For ZnSe (wurtzite), the share of Zn replaced by Hg giving a lattice parameter c of 6.87 Å within 0.03 Å is located with r2SCAN calculations in VASP. Results can be obtained at 0, 25, 50, 75 and 100 % and at no intermediate or additional settings.

At 75 %, a value of 7.04 Å is obtained. Since the result is too high and one run does not show the direction, 25 % is tried next. The result is 6.74 Å. From a straight line through the last two results, the target is expected at about 47 %. The run at 50 %, the nearest possible, gives 6.87 Å. This result lies within the tolerance of the target value, so no further runs were made.

For reference, the runs are tabulated below in the order of execution.

```
share replaced (%)	c (Å)
75	7.04
25	6.74
50	6.87
```